Target: a formation energy of -2.673 eV/atom (tolerance 0.090 eV/atom) among 9 crystals that contain calcium. I run PBEsol in VASP 6.6.1 on one candidate after another. I collect the mean nearest-neighbour distance of each candidate from earlier calculations in the table below.

| candidate | mean nearest-neighbour distance (Å) |
|---|---|
| Ca2NbBiO6 (Pmm2) | 2.0435 |
| Ca2ScReO6 (Fm-3m) | 2.1128 |
| SrCaTa2O6 (Amm2) | 2.1193 |
| CaIrSi3 (I4mm) | 2.4971 |
| SrCa3O4 (C2/m) | 2.3864 |
| CaSn2Sb2 (P-3m1) | 3.0757 |
| Ca2BrCl3 (Pm) | 2.7447 |
| CaPd2 (cubic Laves) | 2.8443 |
| CaZnSbF (P4/nmm) | 2.5403 |

For crystals that contain calcium, earlier results suggest that the formation energy is mostly higher where the mean nearest-neighbour distance is larger. I pick candidates on that basis.

I begin with CaPd2 and get -0.680 eV/atom. That is above the target. I move to a smaller mean nearest-neighbour distance and take Ca2ScReO6 (2.1128 Å), which gives -2.654 eV/atom. This crystal meets the target of -2.673 eV/atom, and the search is over.